The biaxial strain in the (111) plane at which the in-plane stress of OsSi (P2_13) reaches 3.5 GPa, within 0.8 GPa, was determined by calculations with MACE-MPA-0 in MACE 0.3.16. The answer has to be looked for among -2, -1, +1 and +2 %, since runs are possible at these settings only.

First, a run at +2 % was made, giving 6.1 GPa. So far the value is too high. The next setting, -1 %, was picked on the side indicated by the fact that more stretching needs more tensile stress, and it gave -4.0 GPa.

The last two runs, joined by a straight line, reach the target at about +1.2 %. The run at +1 %, the nearest available setting, gave 3.1 GPa. The target of 3.5 GPa is met within the tolerance, so no further runs were needed.